### Strain along [1-100] under uniaxial stress as a means of setting the density of SiC (P3m1)

For SiC (P3m1), we seek the strain along [1-100] under uniaxial stress that yields a density of 3.186 g/cm³ to within 0.004 g/cm³, by means of PET-MAD-S 1.6 calculations in UPET 0.3.1. No settings other than 0, +1.2, +2.4 and +3.6 % were included in the calculations.

A first run is performed at 0 % and gives 3.216 g/cm³. The present value is too high. Because stretching a crystal usually lowers its density, the appropriate next setting is +2.4 %, and this yields 3.162 g/cm³. From a linear estimate through the last two points, the target should lie at roughly +1.3 %. At +1.2 %, the closest available setting, we obtain 3.188 g/cm³. The target is reproduced within the tolerance, and the search terminates at this point.